Among 11 films with (11-20) faces, the one sought has an ionisation energy of 8.665 eV, allowing 0.200 eV. Its ionisation energy is obtained candidate by candidate with HSE06@PBE in GPAW. All structures were first relaxed with PBE. From earlier calculations, the band gap of every candidate is already known:

```
candidate        crystal structure    film  band gap (eV)
Al2O3(11-20)                   R-3   9.7 Å          5.430
LiGaS2(11-20)                  R3m   3.6 Å          4.286
Zn2TeSe(11-20)                P3m1   6.3 Å          2.842
CsRbH2(11-20)                 R-3m  11.0 Å          2.952
MgCdTe2(11-20)                P3m1   7.0 Å          2.799
LiHF2(11-20)                  R-3m   7.6 Å          9.478
ZnCdO2(11-20)                 P3m1   6.9 Å          2.217
SrSnSe2(11-20)                R-3m   4.4 Å          2.686
AlGaSbAs(11-20)                R3m   6.3 Å          0.655
Y2O3(11-20)                  P-3m1   9.2 Å          4.130
B2PN(11-20)                   P3m1   5.8 Å          1.605
```

Earlier results for films with (11-20) faces show that those with a larger band gap mostly have a higher ionisation energy. This guides the choice among the candidates. LiGaS2(11-20) comes first. Its ionisation energy is 7.259 eV. With the result too low, Al2O3(11-20) is chosen for its larger band gap of 5.430 eV. It returns 8.711 eV. That value meets the target of 8.665 eV, so this crystal is the one looked for.